### The bulk modulus of crystals that contain carbon and the choice of a suitable crystal

From 10 crystals that contain carbon, a crystal is to be identified whose bulk modulus is 261.56 GPa, within 8.00 GPa. The bulk modulus is obtained one candidate at a time from PET-OMat-S calculations in UPET. Earlier calculations provide the volume per atom for every candidate, as shown below.

```
candidate    structure  volume per atom (Å³)
YMnC            P4/nmm                 15.01
HfCrSiC            R3m                 13.26
HfNbCN          I4_1md                 11.68
Si3Ge5Pb3C        P3m1                 24.95
Si8Ge5C3            Cm                 17.02
Ti5TaSi2C4       P-3m1                 12.28
In2Co3Ni3C2      P-4m2                 11.43
Ge3Sn2Pb2C         R3m                 28.21
ZrTaC2            R-3m                 12.04
HfSi3Ge2C2          Pm                 15.24
```

Among crystals that contain carbon, the bulk modulus has in earlier results mostly fallen as the volume per atom rises, and the search is guided accordingly. Starting with Ge3Sn2Pb2C, the calculated bulk modulus is 44.85 GPa. As the value falls short of the target, the next candidate should have a smaller volume per atom. This is ZrTaC2, at 12.04 Å³, which gives 262.67 GPa. As this agrees with the target value of 261.56 GPa within the tolerance, this crystal is the one sought.